Films that contain gallium screened for a target surface energy

Out of 13 films that contain gallium, one with a surface energy of 0.427 J/m² is wanted, within 0.050 J/m². The surface energy of each candidate is calculated separately, with SevenNet-l3i5 in SevenNet.

Earlier calculations give the mean nearest-neighbour distance of each candidate, as listed below.

| candidate | crystal structure | film | mean nearest-neighbour distance (Å) |
|---|---|---|---|
| GaInAs2(11-20) | P3m1 | 10.5 Å | 2.5221 |
| AlGaInN3(100) | P2_1 | 9.8 Å | 1.9384 |
| GaP(11-20) | wurtzite | 3.9 Å | 2.3146 |
| AlGaInAs3(11-20) | P3m1 | 6.2 Å | 2.5021 |
| ScGa2InO6(10-10) | P-3m1 | 5.7 Å | 1.9612 |
| Al2Ga3P5(11-20) | R3m | 7.8 Å | 2.3437 |
| MnGaNi2(100) | I4/mmm | 7.5 Å | 2.5017 |
| Ti2GaC(10-10) | P6_3/mmc | 10.5 Å | 2.2510 |
| Ga3InAs2P2(010) | Cm | 4.0 Å | 2.3774 |
| GaPO4(100) | I-4 | 9.9 Å | 1.5944 |
| GaAlSb2(11-20) | P3m1 | 8.8 Å | 2.6496 |
| Ga2O3(0001) | R-3c | 4.5 Å | 1.8385 |
| Ga2InAu2(0001) | P6_3/mmc | 6.4 Å | 2.6536 |

In earlier results for films that contain gallium, the mean nearest-neighbour distance and the surface energy mostly move in opposite directions, so that a larger mean nearest-neighbour distance tends to mean a lower surface energy. The candidates are picked with this in mind. We start with GaPO4(100), which gives 0.835 J/m². That is too high. A candidate with a larger mean nearest-neighbour distance is needed, so AlGaInN3(100) (1.9384 Å) comes next and gives 1.417 J/m². Contrary to the rule of thumb, AlGaInN3(100) moved the result further from the target. This shows that the mean nearest-neighbour distance is not all that matters. We continue. Since the value is too high, the next choice is GaAlSb2(11-20), with a larger mean nearest-neighbour distance of 2.6496 Å. The result is 0.423 J/m². With 0.423 J/m², GaAlSb2(11-20) meets the target of 0.427 J/m². This took three runs.